Using the unnamed code with PBEsol, we calculate the longitudinal speed of sound of 11 crystals of space group P3m1 one at a time, until one reaches 4.715 km/s within 0.100 km/s.

The table below lists the mean atomic mass of each candidate, which is already known.

```
candidate   mean atomic mass (u)
Al2CuAu                     78.6
TaAlN2                      59.0
AlWC2                       58.7
In6As5P                     91.2
Al2GaB3As6                  50.5
CoNiCu                      60.4
Zn3Te2Se                    88.4
Hf2NbC2N                    81.3
TaWGe                      145.8
MoSi2C3                     31.4
AlCuAg                      66.1
```

In earlier results for crystals of space group P3m1, crystals whose mean atomic mass is higher mostly have a longitudinal speed of sound that is lower. This gives us a reasonable order in which to try the candidates. The calculation for TaWGe comes first and gives 4.318 km/s. The result is below the target. We therefore choose a candidate with a lower mean atomic mass, namely In6As5P at 91.2 u, and obtain 4.119 km/s. The calculation for In6As5P moved away from the target. This shows that the mean atomic mass is not the only thing that counts, and we continue. Since the value is too low, the next candidate should have a lower mean atomic mass. We take Al2CuAu, with 78.6 u, which gives 4.204 km/s. This is too low, so we turn to a crystal with a lower mean atomic mass: AlCuAg, whose mean atomic mass is 66.1 u. It gives 4.784 km/s. The result lies within the tolerance, which makes this the crystal sought. No further candidates need to be checked.